**Progress on finding the biaxial strain in its plane that gives ZrHf2Se4S2 (single layer) the wanted minimum direct gap**

The question for this part of the work was at what biaxial strain in its plane the minimum direct gap of ZrHf2Se4S2 (single layer) comes to 0.903 eV, within 0.020 eV. We answered it with PBE calculations in VASP 6.6.1. The calculations could only be carried out at -2, -1, 0, +1 and +2 %, so the answer has to be read from these settings.

At 0 %, the first calculation returned 0.721 eV.

That was lower than wanted, but one run could not show which way to go, so we probed at +1 % as well and found 0.822 eV.

Drawing a straight line through the two most recent results puts the target near +1.8 %. We therefore chose +2 %, which is as close as the settings allow, and found 0.916 eV.

The target of 0.903 eV is therefore met at +2 %, where the value is 0.916 eV, and three runs were needed to get there.